## Sr2HfTiO6 (I4/m): finding the biaxial strain in the (110) plane that gives the wanted band gap

We calculate the band gap of Sr2HfTiO6 (I4/m) with PBEsol in GPAW at several values of the biaxial strain in the (110) plane, and stop when it reaches 2.612 eV within 0.007 eV. At present the workflow accepts just the settings 0, +0.8, +1.6 and +2.4 %.

The first run, at 0 %, gives 2.747 eV. At the outermost setting the first run gives a value that is too high. The remaining candidates all lie on one side, and the next run, with +1.6 %, gives 2.651 eV.

A straight line through the last two runs reaches the target at about +2.25 %. The nearest available setting is +2.4 %, and it gives 2.608 eV. That meets the tolerance, and the search for 2.612 eV ends here.